# Tuning the minimum direct gap of BP (zinc blende) by biaxial strain in the (111) plane

This search looks for the biaxial strain in the (111) plane giving BP (zinc blende) a minimum direct gap of 3.198 eV, with a tolerance of 0.030 eV. Each run is a WC calculation in FLEUR. The crystal structures had been relaxed beforehand with r2SCAN. For reference, the available settings are -3.6, -2.4, -1.2 and 0 %, and no others.

We begin at 0 %, which gives 3.397 eV. Value too high on the first run, at the limit of the range. With only one side left to try, -1.2 % is the obvious next step. It returns 3.217 eV. Inside the tolerance, so no further runs are needed. Two runs in all.